### A crystal with a target elastic constant C11 among crystals of space group R-3m

The question is which of 11 crystals of space group R-3m has an elastic constant C11 of 140 GPa, within 20 GPa. I calculated the elastic constant C11 one candidate at a time with PBEsol in the unnamed code.

From earlier calculations I already had the volume per atom of each candidate:

| candidate | volume per atom (Å³) |
|---|---|
| GaCuS2 | 18.95 |
| TaVC2 | 9.89 |
| AlCu | 13.29 |
| ZrTaC2 | 11.74 |
| RbBiO2 | 18.27 |
| Mg3ZnC4N8 | 10.76 |
| Sn2TeS3 | 25.50 |
| TiV2C2 | 10.35 |
| LaHfN2 | 13.97 |
| ScHfN2 | 11.25 |
| YHfN2 | 12.62 |

For crystals of space group R-3m, earlier results show that those with a larger volume per atom mostly have a lower elastic constant C11, so I used that to guide the choice.

The first run, on GaCuS2, gives 103 GPa. That is too low. The next candidate has a smaller volume per atom. It is RbBiO2, at 18.27 Å³, and it gives 139 GPa. So this crystal is the answer, after two runs.